**Screening crystals that contain tin for mean nearest-neighbour distance**

Given 12 crystals that contain tin, we look for one whose mean nearest-neighbour distance equals 2.755 Å within 0.030 Å, calculating candidates one by one with vdW-DF-cx in SIESTA 5.4.2. The mean atomic mass is already known for each candidate:

| candidate | mean atomic mass (u) |
|---|---|
| MgSnN2 (I-42d) | 42.8 |
| Cu2ZnSnS4 (I-42m) | 54.9 |
| Li2SnPb (P4/mmm) | 84.9 |
| CoRuSn8 (I-4c2) | 111.0 |
| Si5Sn3 (I-42m) | 62.1 |
| Si3Sn (I-42d) | 50.7 |
| MoSn4S10 (P-3m1) | 59.4 |
| Zn2Sn2As3P (C2) | 78.0 |
| ZnSnO2 (P4mm) | 54.0 |
| Zr10AlIn6Sn (P-31m) | 97.0 |
| SiSn (P3m1) | 73.4 |
| MoSnTeSe3 (P3m1) | 96.5 |

Among crystals that contain tin, a higher mean atomic mass mostly goes with a larger mean nearest-neighbour distance, according to earlier results. The search uses this rule.

For MoSn4S10, the first candidate, the calculation gives 2.568 Å.

This is too low, so a crystal with a higher mean atomic mass is tried next: SiSn, whose mean atomic mass is 73.4 u. It gives 2.544 Å.

This departs from the rule of thumb, since the result for SiSn moved away from the target. The mean atomic mass is not all that counts. The search continues. Since the value is too low, we pick a candidate with a higher mean atomic mass. That is MoSnTeSe3, at 96.5 u, which yields 2.772 Å.

The search therefore ends with this crystal.